### Search among crystals that contain gallium for a wanted bulk modulus

The question was which of 10 crystals that contain gallium would give a bulk modulus of 65 GPa, with a tolerance of 5 GPa. Candidates were calculated one after the other with PET-OMat-S in UPET. The volume per atom of each candidate was already known from earlier calculations and is listed below.

```
candidate,structure,volume per atom (Å³)
GaN,wurtzite,11.754
Ga3In2Sb4As,Cm,31.115
Al2GaTe3,C2/m,25.693
Ga2In5As3P4,R3m,26.202
Ga3As2P,P3m1,22.810
Ga2HgS4,I-4,23.709
GaIn4N5,R3m,15.237
Ga2FeNi5N2,I4/mmm,10.798
Ga2AgAsSeS,C222_1,23.978
GaIn3Sb3As,Cm,33.006
```

We used a trend seen in earlier results for crystals that contain gallium: a larger volume per atom mostly went with a lower bulk modulus. The calculation for the first candidate, Ga2AgAsSeS, gave 55 GPa. Because the last result was too low, Ga3As2P, with a smaller volume per atom of 22.810 Å³, was calculated next and gave 64 GPa. This crystal met the requirement, and no further candidates were checked.